Screening crystals that contain aluminium for a set value of minimum direct gap

The task is to find, among 12 crystals that contain aluminium, one with a minimum direct gap of 1.21 eV within 0.10 eV. The minimum direct gap is calculated with PBEsol in Quantum ESPRESSO 7.5, candidate by candidate. All calculations use structures relaxed with PBE. Each candidate's mean atomic mass is known beforehand:

| candidate | mean atomic mass (u) |
|---|---|
| Al8As7P (Pm) | 48.2 |
| LiAlW2O8 (P2) | 44.1 |
| NaAlO2 (R-3m) | 20.5 |
| AlGa2As3 (Imm2) | 65.2 |
| YAl2InN4 (Cmmm) | 39.2 |
| RbAlF4 (P4/mbm) | 31.4 |
| Al3BiO6 (R3) | 38.6 |
| Al2CdGeO6 (R3) | 33.5 |
| GaAlN2 (Cm) | 31.2 |
| AlInCu2O4 (P2/m) | 41.6 |
| AlIn3N4 (Pm-3m) | 53.4 |
| LaAlO3 (R-3c) | 42.8 |

In earlier results for crystals that contain aluminium, the minimum direct gap is mostly smaller where the mean atomic mass is higher. This is used to pick candidates. We start with LiAlW2O8. Its minimum direct gap comes out as 3.13 eV. This is too high, so next is a crystal with a higher mean atomic mass: AlIn3N4, with 53.4 u. It gives 1.21 eV. With the target, 1.21 eV, met, this is the crystal sought. The search ends after two runs.